Mean nearest-neighbour distance of Rb2O (antifluorite) as a function of pressure

The pressure is varied until the calculated mean nearest-neighbour distance of Rb2O (antifluorite) comes within 0.003 Å of 2.879 Å. All runs use WC in ABINIT. Runs are restricted to the settings 0, 0.5, 1, 1.5 and 2 GPa.

The first run, at 0 GPa, gives 2.897 Å. At this stage the result was too high. It is known that pressure usually brings the atoms closer together. Accordingly, the search moved to 1 GPa, where the calculated value was 2.864 Å. A linear estimate from the last two runs places the target near 0.55 GPa. The closest available setting is 0.5 GPa, which gives 2.880 Å. This result lies within the tolerance, and the search ended.